We want to find the biaxial strain in the (001) plane at which Sc4ZrHfO10 (Amm2) has a density of 4.777 g/cm³, to within 0.004 g/cm³, using PBEsol calculations in VASP. Calculations are available only at the following settings: -1.5, -1, -0.5 and 0 %.

We begin at 0 % and obtain 4.748 g/cm³. The value so far is too low. Since stretching a crystal usually lowers its density, the next setting to try is -0.5 %, which gives 4.776 g/cm³. That is close enough to the target of 4.777 g/cm³, and the search stops.